Which of 14 crystals that contain germanium has an effective electron mass of 0.23 mₑ, within 0.02 mₑ? The effective electron mass is calculated with LDA in SIESTA, one candidate at a time. Each structure was first relaxed with PBE.

Each candidate's minimum direct gap, taken from earlier calculations, is listed below.

```
candidate   structure  minimum direct gap (eV)
ZrSi2GeO8        P2/m                    1.216
Cs2GePbCl6     P4/mmm                    1.281
Ga2Ge2O7         C2/c                    2.246
MgZnGe2O6      Pmc2_1                    2.147
ZrSi2GeO8       I-4m2                    0.953
ZrGeO4          P-4m2                    0.779
ZrTiGe2O6      P4/mmm                    1.453
ZrGeO4           Cmmm                    1.025
Si2Ge3            R3m                    0.347
Hf2SiGeO8        Pmmm                    1.033
ZrSi4GeN8          Pm                    2.465
SiGeO4         I4_1md                    2.433
ZrHfGe2O8         I-4                    3.828
Zr2SiGeO8        Pmmm                    0.805
```

The choice is guided by earlier results for crystals that contain germanium: a larger minimum direct gap mostly means a larger effective electron mass.

ZrHfGe2O8 comes first and yields 0.78 mₑ. Too high, hence ZrTiGe2O6, with minimum direct gap 1.453 eV, which is smaller. It gives 0.26 mₑ. Linear estimate from the last two results: minimum direct gap about 1.316 eV. Closest remaining: Cs2GePbCl6 at 1.281 eV, result 0.27 mₑ. Against the rule of thumb, Cs2GePbCl6 lands further from the target. Minimum direct gap alone does not decide, and the search goes on. To come down, the search turns to a smaller minimum direct gap: Hf2SiGeO8 (minimum direct gap 1.033 eV) yields 0.31 mₑ. Hf2SiGeO8 moves away from the target, so minimum direct gap is not the only factor. Continuing. To come down, the search turns to a smaller minimum direct gap: ZrGeO4 (P-4m2) (minimum direct gap 0.779 eV) yields 0.24 mₑ. The result meets 0.23 mₑ within the tolerance, and this crystal is the one looked for.